Finding the biaxial strain in the (010) plane that gives LaYNb2O8 (C2) a chosen volume per atom

The question is what biaxial strain in the (010) plane brings the volume per atom of LaYNb2O8 (C2) to 13.525 Å³, give or take 0.040 Å³. It is settled by PBEsol calculations in Quantum ESPRESSO 7.5. No setting other than 0, +1.5, +3 and +4.5 % can be run.

The search begins at 0 %, which gives 12.834 Å³. So far the result is too low. It is known that stretching a crystal usually gives it more volume. The search therefore moves to +3 %, which gives 13.293 Å³. A straight line through the last two runs reaches the target at about +4.5 %. The nearest available setting, +4.5 %, gives 13.549 Å³. That is within the tolerance, so the search ends here.